This search looked for a crystal among 9 crystals that contain lithium with an elastic constant C13 of 67.86 GPa, within 1.00 GPa. The elastic constant C13 was computed one candidate at a time, with rigid-ion Morse in LAMMPS 22 Jul 2025. The table below lists the volume per atom of each candidate, taken from earlier calculations.

| candidate | structure | volume per atom (Å³) |
|---|---|---|
| LiScO2 | P4_12_12 | 13.5 |
| LiAlSn2O6 | R3 | 10.6 |
| Li2ZrSiO5 | P4/nmm | 10.9 |
| Sr2Li2Mg2O5 | P-3m1 | 11.7 |
| Li8GeO6 | R-3 | 8.3 |
| BaLi2O2 | I4_1/amd | 16.3 |
| LiAlO2 | P4_12_12 | 10.0 |
| Li8SnO6 | P6_3cm | 10.1 |
| CaLi2SiO4 | P3_121 | 11.1 |

Among crystals that contain lithium, a larger volume per atom had mostly come with a lower elastic constant C13 in earlier results, so this trend was followed when picking candidates. The first calculation was for LiAlO2, and the result was 124.81 GPa. Since the result was above the target, I moved to a larger volume per atom and took BaLi2O2 (16.3 Å³). This gave 35.00 GPa. A linear estimate based on the last two results gave a volume per atom of about 14.0 Å³. The closest remaining candidate, LiScO2 at 13.5 Å³, gave 67.21 GPa. Since this was close enough to 67.86 GPa, this crystal was the one looked for and the search ended after three runs.